**Screening crystals of space group Cmmm for a set value of density**

Goal: find which of 11 crystals of space group Cmmm has a density of 8.314 g/cm³, within 0.400 g/cm³. Candidates are calculated one at a time with MACE-MPA-0 in MACE 0.3.16. The candidates and their known mean atomic masses are listed below.

| candidate | mean atomic mass (u) |
|---|---|
| Ta2NbRuO8 | 57 |
| AlRe2B2 | 84 |
| ZrHf3N4 | 85 |
| SrCa2Cu3O6 | 38 |
| Sc3AlN4 | 27 |
| BaSrLi8B4O12 | 20 |
| Na7InO4 | 28 |
| TaRu3O8 | 51 |
| W5Mo | 169 |
| Si3CO8 | 19 |
| In3Ni2Cu | 88 |

For crystals of space group Cmmm, earlier results link a higher mean atomic mass mostly to a higher density. The next candidate is chosen accordingly.

Sc3AlN4 comes first and gives 4.198 g/cm³.

The value falls short, so we choose a higher mean atomic mass. Ta2NbRuO8, with 57 u, gives 8.001 g/cm³.

That matches the target of 8.314 g/cm³, so this crystal is the one sought. The search ends after two runs.